At what strain along [1-100] under uniaxial stress does MoTe2 (P6_3/mmc) arrive at an effective hole mass of 1.15 mₑ, give or take 0.01 mₑ? The search below answers this with vdW-DF-cx calculations in SIESTA 5.4.2. Runs are available at 0, +1.2, +2.4 and +3.6 % and at no other settings.

To begin with, a run at 0 % gives 1.35 mₑ. The search began at the edge of the range, where the result turned out too high. That narrowed the options to settings on one side only, and the following run, with +1.2 %, gives 1.29 mₑ.

A straight line through the last two runs reaches the target at about +4.0 %. The nearest available setting is +3.6 %, which gives 1.15 mₑ. The run at +3.6 % gives 1.15 mₑ, close enough to 1.15 mₑ. The search is complete.